The task is to find the pressure at which NiP (Pbca) has a volume per atom of 12.23 Å³, to within 0.01 Å³. Each run uses PBEsol in the unnamed code. Runs can only be done at -1, 0, 0.7, 1.5, 3, 5, 7.5 and 10 GPa. Nothing in between is available.

Starting at 0 GPa, the calculation returns 12.25 Å³. We know that pressure lowers the volume per atom. With the value so far too high, the next setting to try is 3 GPa. It gives 12.05 Å³.

The results at 0 GPa and 3 GPa enclose the target. At 1.5 GPa, between them, the calculation gives 12.15 Å³. With the target bracketed by 0 GPa and 1.5 GPa, the next setting is 0.7 GPa. The result is 12.20 Å³. Between the neighbouring settings 0 GPa and 0.7 GPa the result passes 12.23 Å³, yet neither lands within the tolerance. 0 GPa is nearer, at 12.25 Å³. By straight-line interpolation, the target would be reached at about 0.28 GPa.